Among 11 crystals that contain tin, one with a minimum direct gap of 2.57 eV, within 0.07 eV, is sought. Each candidate gets its own G0W0@PBE calculation in VASP. The crystal structures had been relaxed with r2SCAN+rVV10 before these calculations. Each candidate is listed with its mean atomic mass, which is already known.

| candidate | mean atomic mass (u) |
|---|---|
| SnS (Pnma) | 75 |
| Ge2Sn2Se3S (Pm) | 81 |
| Ge3SnTeSe3 (Pm) | 88 |
| Sn2OF2 (C2/m) | 58 |
| Ge2Sn2Te3Se (Pm) | 106 |
| Sn4Se3S (Pm) | 93 |
| SiSnC2 (P-6m2) | 43 |
| MgSnTeS (R3m) | 76 |
| GeSn3Se4 (Pm) | 93 |
| GeSnTeSe (Pmc2_1) | 99 |
| GeSnO2 (P4mm) | 56 |

The choice follows earlier results for crystals that contain tin: those with a higher mean atomic mass mostly have a smaller minimum direct gap. A first calculation for Ge3SnTeSe3 gives 0.98 eV. To raise the result, the next crystal has a lower mean atomic mass: GeSnO2, at 56 u. Its calculation gives 2.61 eV. That meets the target of 2.57 eV: GeSnO2 gives 2.61 eV.